## GaAl3As4 (Amm2): finding the biaxial strain in the (100) plane that gives a chosen density

We want to find the biaxial strain in the (100) plane at which GaAl3As4 (Amm2) has a density of 4.016 g/cm³, allowing a tolerance of 0.010 g/cm³. The calculations use PBEsol in VASP 6.6.1. Only the settings -2.4, -1.2, 0, +1.2 and +2.4 % were available for the runs.

Starting at 0 %, we obtain 4.087 g/cm³. Because stretching a crystal usually lowers its density, a result that is too high tells us which side of the range to try next. We therefore choose +2.4 % and obtain 3.950 g/cm³. Based on a linear estimate through the last two runs, the target should lie at about +1.2 %. At +1.2 %, the nearest available setting, the result is 4.019 g/cm³. Since this matches the target of 4.016 g/cm³ within the tolerance, no further runs are needed.